# Search for a chosen transverse speed of sound among crystals of three elements

The search looks among 9 crystals of three elements for one with a transverse speed of sound of 1.9 km/s, within 0.1 km/s. Each candidate is calculated in turn with PET-OMat-S in UPET 0.3.1.

The following table shows the volume per atom for each candidate, taken from earlier calculations.

```
candidate  structure  volume per atom (Å³)
Ga2InAs3        Imm2                 25.66
Ni3RuSi8       Pm-3m                 13.76
Li2In5Ag      I4/mmm                 22.07
SiSn3S8           C2                 28.09
BAsO4            I-4                 12.03
Li8NbO6          R-3                  8.90
Na5Sr2Bi3     I4/mmm                 36.34
Zr2WN3         P-3m1                 11.42
Pb5SeS4         R-3m                 27.63
```

For crystals of three elements, earlier results link a larger volume per atom with a lower transverse speed of sound in most cases. The choice of the next candidate followed this rule.

The first calculation, for Na5Sr2Bi3, gives 1.5 km/s. The result is below the target. So the next candidate has a smaller volume per atom: SiSn3S8, at 28.09 Å³. It gives 1.9 km/s. This crystal is therefore the one sought.